### Adjusting the lattice parameter c of Ga2TeS2 (I4_1md) by varying the share of Ga replaced by Al

To determine the share of Ga replaced by Al at which Ga2TeS2 (I4_1md) attains a lattice parameter c of 10.296 Å, within 0.003 Å, a series of MS1 calculations was carried out in VASP 6.6.1. Calculations are available only at 0, 25, 50, 75 and 100 %, so the search is confined to these settings.

At 25 %, the initial run yields 10.274 Å. Since the value falls short of the target and one run gives no indication of direction, the next calculation is placed at 75 %, yielding 10.255 Å. Reversing direction, the calculation at 0 % gives 10.295 Å. This lies within the tolerance, and the search ended there.